Which biaxial strain in the (001) plane gives AgHgAsS3 (Cc) the minimum direct gap we want?

I want the minimum direct gap of AgHgAsS3 (Cc) to come to 1.592 eV, within 0.006 eV, and I search for the biaxial strain in the (001) plane that achieves this with r2SCAN calculations in VASP. I can only run the calculations at -4.5, -3, -1.5 and 0 %, so the answer must be picked from these settings.

The first calculation is at 0 %. It gives 1.556 eV. Too low on the first run, at a setting that cannot be pushed further: so the remaining candidates all lie on one side. The next run uses −1.5 % and gives 1.574 eV. Drawing a straight line through the last two results, I expect the target near −3.0 %. I run the closest available setting, −3 %, and get 1.604 eV. The search ends without a match. The target of 1.592 eV lies between the results for −3 % and −1.5 %, which are neighbours, yet both miss the tolerance. I report −3 % as the closest, with 1.604 eV. Interpolating linearly between the two gives about −2.4 %.